# Finding the strain along [001] under uniaxial stress at which YRu2P2 (I4/mmm) reaches a target uniaxial stress

The aim of this numerical experiment is to find the strain along [001] under uniaxial stress at which the uniaxial stress of YRu2P2 (I4/mmm) reaches 3.4 GPa, within 0.4 GPa, using r2SCAN+SOC calculations in the unnamed code. The setup permits computations at -2, -1, +1 and +2 %, and no further settings are included in the series.

Starting at -1 %, we obtain -2.2 GPa. As the current result is too low and more stretching needs more tensile stress, the search continues on the side this indicates, with +2 %. That run gives 3.5 GPa. This lies within the tolerance around the target of 3.4 GPa, so the search ends here after two runs.